At which thickness of a film with (110) faces does ZrRu (CsCl type) have a mean nearest-neighbour distance of 2.7864 Å, to within 0.0010 Å? Calculations with SevenNet-l3i5 in SevenNet 0.13.0 are used to answer this. Runs are possible only at the following settings: 6.9, 9.1, 11.4 and 13.7 Å.

Starting at 9.1 Å, the calculation gives 2.7838 Å.

Next comes 13.7 Å, because the value is too low and one run alone does not tell which way to go. This gives 2.7868 Å.

That is close enough to 2.7864 Å, and the search stops after two runs.